Searching among crystals that contain germanium for a chosen maximum zone-centre phonon frequency without LO shift

The search covers 14 crystals that contain germanium. The target is a maximum zone-centre phonon frequency without LO shift of 235.04 cm⁻¹ with a tolerance of 20.00 cm⁻¹, and each candidate is calculated singly with r2SCAN in the unnamed plane-wave code. For each candidate, earlier calculations provide the mean nearest-neighbour distance. They are summarised below.

```
candidate          mean nearest-neighbour distance (Å)
Si2GeSnO8 (P1)                                    1.68
Si3Ge (P2/m)                                      2.36
NbWSi3Ge (P4mm)                                   2.63
MgAg2GeSe4 (I-4)                                  2.47
WMoGe (P3m1)                                      2.69
Si7Ge5 (P3m1)                                     2.38
Ge3Sn (P2/m)                                      2.50
ThRu2Ge2 (I4/mmm)                                 2.61
Ge3As4 (P6_3/m)                                   2.47
Ge3Sb4 (P6_3/m)                                   2.70
Ba2SiGeO6 (Fm-3m)                                 2.05
Ge11Sn (P3m1)                                     2.48
Si3Ge5 (R3m)                                      2.40
SiGe (P-6m2)                                      2.38
```

Earlier work on crystals that contain germanium links the mean nearest-neighbour distance to the maximum zone-centre phonon frequency without LO shift inversely. Where the mean nearest-neighbour distance is larger, the maximum zone-centre phonon frequency without LO shift mostly falls. This guides the selection.

Si3Ge5 is calculated first. The result is 479.25 cm⁻¹.

This result is too high. A crystal with a larger mean nearest-neighbour distance is taken next. This is WMoGe, with a mean nearest-neighbour distance of 2.69 Å, and it gives 235.88 cm⁻¹.

With this result the sought crystal is found. The search is complete.